**Share of Zn replaced by Mg and the volume per atom of KZn4AsO3 (P-6m2)**

Calculations with SevenNet-0 in SevenNet show at which share of Zn replaced by Mg the volume per atom of KZn4AsO3 (P-6m2) comes to 17.6 Å³, within 0.1 Å³. The available settings are 0, 25, 50, 75 and 100 %. No others can be used.

At 25 %, the first run yields 18.0 Å³. This value is too high. With only one run, the direction is open. A second run at 50 % gives 18.1 Å³. The last step went the wrong way. Going to 0 % instead gives 17.6 Å³. This is within the tolerance, and the search ends.

The runs are collected below in the order in which they were done.

```
share replaced (%),volume per atom (Å³)
25,18.0
50,18.1
0,17.6
```